**Finding the biaxial strain in the (001) plane that gives NaAlH4 (I4_1/a) its target volume per atom**

Task for NaAlH4 (I4_1/a): tune the biaxial strain in the (001) plane until the volume per atom hits 10.692 Å³, within 0.030 Å³. All runs use PBE+D3 in GPAW. The only settings we can calculate are -4.5, -3, -1.5 and 0 %.

At -1.5 % the calculation returns 10.929 Å³. The current value is too high. Because stretching a crystal usually gives it more volume, the search continues with -4.5 % and gets 10.500 Å³. A straight line through the last two runs reaches the target at about -3.2 %. The nearest available setting is -3 %, and it gives 10.711 Å³. The value is close enough to 10.692 Å³, so the search closes after three runs.